At which biaxial strain in the (001) plane does BaZrAl4Ge4 (P2/m) attain a volume per atom of 20.944 Å³ (tolerance 0.010 Å³)? This is addressed with PET-OMAD-S calculations performed in UPET. Calculations are available only at the following settings: -1.5, -1, -0.5 and 0 %.

The search starts at 0 %, giving 21.204 Å³. The result so far is too high. Given that stretching a crystal usually gives it more volume, −0.5 % is chosen next and yields 21.122 Å³. A straight line through the last two runs reaches the target at about −1.59 %. The nearest available setting, −1.5 %, gives 20.942 Å³. With this result inside the tolerance, the search concludes after three runs.